# A wanted mean nearest-neighbour distance among crystals that contain zirconium: search notes

Target: a mean nearest-neighbour distance of 2.21 Å (tolerance 0.02 Å) among 10 crystals that contain zirconium. I run PBEsol in Quantum ESPRESSO 7.5 on one candidate after another. The candidates with their known mean atomic mass:

\begin{tabular}{lrr}
\hline
candidate & structure & mean atomic mass (u) \\
\hline
ZrCuGe2 & P4/nmm & 75 \\
Zr2CN & Pmmn & 52 \\
Zr4Ru2N & Fd-3m & 83 \\
ZrBeB & P-6m2 & 37 \\
Zr2Hf3Si4N & R3m & 84 \\
BaZrNbPbO6 & P4/nmm & 62 \\
Zr3Ta2C5 & P-6m2 & 70 \\
ScZrRu2 & P4/mmm & 85 \\
BaSr2CaZr4O12 & Imm2 & 45 \\
Zr3HfO8 & C222 & 48 \\
\hline
\end{tabular}

For crystals that contain zirconium, earlier results suggest that the mean nearest-neighbour distance is mostly larger where the mean atomic mass is higher. I pick candidates on that basis.

1. Run 1 is Zr3Ta2C5, giving 2.29 Å.
2. The result is too high. Next is BaZrNbPbO6, with a mean atomic mass of 62 u, which is lower. It gives 2.20 Å.

That is the one. I stop here.